The target is an elastic constant C13 of 96.28 GPa for AlBN2 (R3m), with a tolerance of 0.90 GPa. The setting to be varied is the biaxial strain in the (0001) plane. All runs use PBEsol in Quantum ESPRESSO 7.5. The choice of setting is limited. A run can be made at -1.6, -0.8, 0, +0.8 and +1.6 % only.

At 0 %, the starting point, the value is 100.83 GPa. The value is too high, but one run gives no direction. A further run at −1.6 % is needed. It yields 110.00 GPa. On a linear estimate, the target lies at about +0.79 %. The nearest setting we can use is +0.8 %. There the value is 96.39 GPa. That value falls within the tolerance, and the search stops here.